The task was to find the biaxial strain in the (001) plane that brought the volume per atom of Si7Sn (Pm) to 21.685 Å³, within 0.030 Å³. Each run was a PBEsol calculation done in VASP 6.6.1. We could only run calculations at -1, -0.5, 0, +0.5 and +1 %, so we limited the search to these settings.

We began with a run at 0 %, which gave 21.556 Å³. We were too low at this stage. Since stretching a crystal usually gives it more volume, we moved to +1 %, on the side that should correct this. That run gave 21.861 Å³. The last two runs defined a straight line, which met the target at about +0.42 %. We chose +0.5 % as the nearest setting, and it gave 21.701 Å³. Since this was close enough to the target of 21.685 Å³, no further runs were needed.